## Which biaxial strain in the (0001) plane gives FeSe (NiAs type) the wanted strain normal to the plane

Question: which biaxial strain in the (0001) plane brings the strain normal to the plane of FeSe (NiAs type) to -0.79 %, within 0.09 %? Method: PBE in VASP. Runs are available only at -1.5, -0.75, +0.75 and +1.5 %.

The first run, at -0.75 %, gives 0.49 %. The value so far is too high. It is known that a crystal that is stretched in a plane usually gets thinner across it. The next setting is therefore +0.75 %. It gives -0.41 %. A linear estimate from the last two runs puts the target near +1.38 %. The run is made at +1.5 %, the closest available setting. The result is -0.77 %. The result meets the target within the tolerance. No further runs are needed.